### Finding a crystal with a given band gap among crystals of space group I-4

The task is to find which of 8 crystals of space group I-4 has a band gap of 1.3 eV, within 0.2 eV. For this, the band gap of one candidate after another is calculated with PBE, using CP2K. For the relaxation of the crystal structures, which was done before these calculations, PBEsol had been used. The following table lists the mean atomic mass of each candidate, which is already known.

| candidate | mean atomic mass (u) |
|---|---|
| BaCaMo2O8 | 41.4 |
| In2CuTe4 | 114.8 |
| AlPO4 | 20.3 |
| SrCaTiPbO6 | 47.9 |
| ZrHfNbGeO8 | 46.9 |
| BPO4 | 17.6 |
| CaCdMo2O8 | 39.4 |
| GaPO4 | 27.4 |

For crystals of space group I-4, the mean atomic mass and the band gap have mostly moved in opposite directions in earlier results: a higher mean atomic mass went with a smaller band gap. The next candidate is chosen on this basis. To begin with, the band gap of AlPO4 is calculated. It is 5.7 eV. The result lies above the target. For this reason SrCaTiPbO6 is taken next, as its mean atomic mass is higher (47.9 u). A value of 1.9 eV is obtained. A higher mean atomic mass should bring the value down, so In2CuTe4 is chosen, with 114.8 u. Its result is 0.0 eV. Here a search is seen to end without a result. The guiding rule and the values obtained so far suggest that the wanted mean atomic mass lies between 47.9 u and 114.8 u. However, no remaining candidate has a mean atomic mass in this window, so no further run is made. The closest value, 1.9 eV, belongs to SrCaTiPbO6.